For BaTiO3 (cubic perovskite), the biaxial strain in the (110) plane is varied until the density reaches 5.781 g/cm³, within 0.030 g/cm³. Each value comes from PBE in Quantum ESPRESSO. Runs are only possible at the settings -3, -1.5, 0, +1.5 and +3 %.

The first run, at -3 %, gives 6.189 g/cm³. So far the result is too high. It is known that stretching a crystal usually lowers its density, so -1.5 % is the next setting to try. It gives 6.058 g/cm³. A straight line through the two latest runs hits the target near +1.7 %, so the next run is at +1.5 %. It gives 5.802 g/cm³. That is close enough to the target of 5.781 g/cm³, and no further runs are needed.